The biaxial strain in the (100) plane at which the mean nearest-neighbour distance of Fe2PdPt (P4/mmm) equals 2.59 Å, to within 0.01 Å, is found by calculations in VASP 6.6.1 with optB86b-vdW. Admissible settings: -3, -2, -1 and 0 %. No intermediate values can be computed.

The first run, at 0 %, gives 2.67 Å. The value so far is too high. Since stretching a crystal usually moves its atoms apart, the next run uses -1 %. It gives 2.64 Å.

Fitting a straight line to the last two runs gives roughly -2.7 %. The closest setting is -3 %, where the value is 2.59 Å. The deviation from the target 2.59 Å is within the tolerance. The search ends here.